Which of 12 crystals of four elements has a Debye temperature of 291 K, within 20 K? To answer this, the Debye temperature is computed for each candidate in turn, with PET-MAD-S 1.6 in UPET. Earlier calculations give the following values of volume per atom for the candidates.

```
candidate,structure,volume per atom (Å³)
NbWPC,Pmma,13.279
InBSbP,P3m1,21.706
Ta2WCN2,P3m1,10.748
Cd3Hg3Te4Se2,P3m1,33.276
Si3Ge2PbC2,Cmm2,17.012
HfTa2Nb3C6,Cm,11.377
ZrHfTi2N4,P2/m,10.730
CsReN2F2,C2/c,19.443
LaSc2S4Cl,P4/mmm,28.913
AlGa3P2N2,P3m1,15.586
TiMo3CN3,P3m1,10.068
GaInAsP,P3m1,24.284
```

The choice was guided by a trend found in earlier results for crystals of four elements: where the volume per atom is larger, the Debye temperature is mostly lower.

1. The first calculation, for NbWPC, yields a Debye temperature of 400 K.
2. This result is too high, so a crystal with a larger volume per atom is taken next: Si3Ge2PbC2, with 17.012 Å³. It gives 380 K.
3. The result lies above the target, so InBSbP, whose volume per atom is larger at 21.706 Å³, is calculated next. It yields 333 K.
4. From the last two results, a linear estimate gives a volume per atom of roughly 25.901 Å³. The nearest remaining candidate, GaInAsP, has 24.284 Å³ and gives 300 K.

This crystal is therefore the one sought.